Worked example: the biaxial strain in the (010) plane at which Si2GeO6 (C222) reaches a given mean nearest-neighbour distance

We wish to know the biaxial strain in the (010) plane at which the mean nearest-neighbour distance of Si2GeO6 (C222) comes to 1.627 Å, give or take 0.001 Å. Calculations with PET-MAD-S 1.6, carried out in UPET, will settle the question. It should be borne in mind that the computations are limited to -2, -1, 0, +1 and +2 %.

The first run, at 0 %, gives 1.623 Å.

Our value is too low at this stage. Since stretching a crystal usually moves its atoms apart, the next setting to try is +1 %, and it gives 1.627 Å.

This lies within the tolerance, so we are finished after two runs.